The question is at which strain along [001] under uniaxial stress the density of YN (rock salt) reaches 5.76 g/cm³, within 0.01 g/cm³. Calculations with r2SCAN in the unnamed plane-wave code are used to answer it. The accessible settings are limited to -1, 0, +1 and +2 %, and the answer is therefore confined to these values.

The initial run at 0 % returned 5.83 g/cm³. The present result is too high, and because stretching a crystal usually lowers its density, the appropriate side of the range is clear. The next run, at +1 %, returned 5.79 g/cm³. A straight line through the last two runs reaches the target at about +1.8 %. The nearest available setting, +2 %, gave 5.76 g/cm³. The result agrees with the target of 5.76 g/cm³ within the tolerance, so no further runs are needed. The search took three runs.